The aim is to find, among 14 crystals that contain antimony, one with a bulk modulus of 74 GPa ± 4 GPa. Candidates are calculated one by one with GFN1-xTB in tblite 0.8.0.

The following table gives the mean nearest-neighbour distance of every candidate. The values come from earlier calculations.

| candidate | structure | mean nearest-neighbour distance (Å) |
|---|---|---|
| Ga3SbAs2P2 | Cm | 2.46 |
| B4SbP3 | P-43m | 2.02 |
| Ga4SbAsP2 | Cm | 2.47 |
| Al2Ga3SbAs4 | R3m | 2.48 |
| B3SbAs2N2 | P3m1 | 1.76 |
| B4SbAsP2 | Pmm2 | 2.03 |
| AlGa3SbP3 | P3m1 | 2.43 |
| Ga5SbAs4 | Cm | 2.51 |
| Al4Ga4SbP7 | Pm | 2.42 |
| Ga6In2SbAsP6 | P1 | 2.44 |
| Ga5SbAs4 | Imm2 | 2.51 |
| Al5SbP4 | Imm2 | 2.39 |
| Al6SbP5 | P3m1 | 2.40 |
| Al2Ga2SbAs2P | Cm | 2.42 |

Among crystals that contain antimony, earlier results link a larger mean nearest-neighbour distance to a lower bulk modulus in most cases. We use this to choose.

Ga4SbAsP2 is calculated first. The bulk modulus is 62 GPa. The result falls short of the target. We move to Al5SbP4, with a smaller mean nearest-neighbour distance of 2.39 Å, and get 71 GPa. This crystal is the one that was looked for.